## Search over biaxial strain in the (0001) plane for a target minimum direct gap of AlGaIn2O6 (R3)

For AlGaIn2O6 (R3), the question was at which biaxial strain in the (0001) plane its minimum direct gap would equal 2.433 eV, within 0.010 eV. It was answered with PBE+D3(BJ) calculations run in VASP 6.6.1. No runs were possible at settings other than -4.5, -3, -1.5 and 0 %.

At 0 %, the first result was 2.236 eV. Starting from an extreme setting gave a value that was too low. With every remaining setting on one side, -3 % was tried next, and the result was 2.410 eV. This moved toward the target without reaching it, so the search continued in the same direction to -4.5 %, which gave 2.438 eV. Since this lay within the tolerance, the search was complete.

The following table records every run described above, in order of execution.

| strain (%) | minimum direct gap (eV) |
|---|---|
| 0 | 2.236 |
| -3 | 2.410 |
| -4.5 | 2.438 |